The 13 candidates are crystals that contain palladium, and the aim is a mean nearest-neighbour distance of 2.480 Å within 0.020 Å. Calculations use MACE-MPA-0 in MACE, one candidate per run. Known in advance for all candidates is the mean atomic mass, given in the following table.

| candidate | structure | mean atomic mass (u) |
|---|---|---|
| AgAuPd2Sb2 | P3m1 | 126.9 |
| PdS | P4_2/mmc | 69.2 |
| AgPd3 | Cu3Au type | 106.8 |
| CsPd2O3 | R-3m | 65.6 |
| Zr2HfPdSi4 | Pm | 72.5 |
| Ni5Pd | P-3m1 | 66.6 |
| Co3Pd2Si10 | C2/m | 44.7 |
| Co2Pd | I4/mmm | 74.8 |
| NiAuPdSn | P3m1 | 120.2 |
| FeNiPdPt | Pmmm | 104.0 |
| V3Cd8Pd | P4/mmm | 96.5 |
| CoPdSi4 | I4_1/amd | 46.3 |
| CoPdSn4 | P4/mmm | 106.7 |

Earlier results for crystals that contain palladium show that those with a higher mean atomic mass mostly have a larger mean nearest-neighbour distance. This was used to guide the choice.

Co3Pd2Si10 is calculated first. Its mean nearest-neighbour distance comes out as 2.321 Å. Since the last value falls short of the target, a candidate with a higher mean atomic mass is chosen. CsPd2O3 (65.6 u) gives 2.199 Å. The result for CsPd2O3 moved away from the target, against the rule of thumb. So the mean atomic mass is not all that counts. The search continues. Since the last value falls short of the target, a candidate with a higher mean atomic mass is chosen. V3Cd8Pd (96.5 u) gives 2.958 Å. Linear estimate: a mean atomic mass of about 77.0 u. Nearest remaining candidate: Co2Pd, at 74.8 u. Result: 2.499 Å. This crystal meets the target. The search was completed in four runs.